### Screening crystals of space group Fm-3m for a given electronic permittivity

Which of 9 crystals of space group Fm-3m has an electronic permittivity of 2.02, within 0.10? The electronic permittivity is calculated for one candidate at a time, with r2SCAN in the unnamed code.

For each candidate, the minimum direct gap was calculated earlier. These values appear below.

| candidate | minimum direct gap (eV) |
|---|---|
| Cs2GeF6 | 7.370 |
| Li2PtH6 | 4.920 |
| Cs2TeCl6 | 3.074 |
| SnF3 | 3.908 |
| Sr2ZrTiO6 | 2.913 |
| Ba2HfTiO6 | 2.899 |
| Sr2LaNbO6 | 3.621 |
| Ba2ZnMoO6 | 2.707 |
| Mg2TaAlO6 | 2.473 |

Earlier results for crystals of space group Fm-3m suggest a rule. A larger minimum direct gap mostly comes with a lower electronic permittivity. Candidates were chosen with this in mind.

The first calculation, for Li2PtH6, gives 3.85. This lies above the target. A larger minimum direct gap is needed. Cs2GeF6 has 7.370 eV and gives 2.01. The crystal meets the condition. The search took two runs.